Which biaxial strain in the (0001) plane gives ZrHfTi2Se8 (P3m1) a mean nearest-neighbour distance of 2.623 Å? The tolerance is 0.001 Å. Runs with r2SCAN+D3(BJ) in VASP settle this. The permitted settings are -1, 0, +1 and +2 %. Runs at other settings are not possible.

Starting at 0 % gives a value of 2.615 Å.

The result up to now is too low. The relevant fact is that stretching a crystal usually moves its atoms apart. This points toward +1 %. At +1 % the value is 2.623 Å. This value counts as a match for the target of 2.623 Å. The search ends here.